Target: a maximum zone-centre phonon frequency without LO shift of 803.4 cm⁻¹ within 10.0 cm⁻¹, among 16 crystals of space group R3m that contain carbon. Each candidate is calculated in turn with MACE-MPA-0 in MACE.

Candidates and their known mean atomic mass:

| candidate | mean atomic mass (u) |
|---|---|
| Si3Sn2Pb2C3 | 77 |
| Si2C3 | 18 |
| Ta2Nb2C3 | 83 |
| Ti7VC4 | 36 |
| Si8SnC | 36 |
| TaSi7C8 | 30 |
| HfWCN | 97 |
| TiTaSiC | 67 |
| Ti7TaC4 | 47 |
| HfW4CN4 | 98 |
| Si7GeC8 | 23 |
| Ti7NbC4 | 40 |
| ZrMoCN | 53 |
| ZrVC2 | 42 |
| Al2CS | 25 |
| ZrSi6Ge3C4 | 38 |

Previous results for crystals of space group R3m that contain carbon mostly pair a higher mean atomic mass with a lower maximum zone-centre phonon frequency without LO shift, and candidates are chosen accordingly.

For ZrVC2, the first candidate, maximum zone-centre phonon frequency without LO shift is 635.2 cm⁻¹.

Since the result falls short, the next pick has a lower mean atomic mass: Si2C3 at 18 u, yielding 947.4 cm⁻¹.

The last two results, joined linearly, point to a mean atomic mass of about 29 u. Of those left, TaSi7C8 is closest (30 u). Result 860.5 cm⁻¹.

Linear estimate: mean atomic mass of about 38 u. Closest remaining candidate ZrSi6Ge3C4 (38 u) gives 803.4 cm⁻¹.

This crystal is the one looked for, and the search ends here.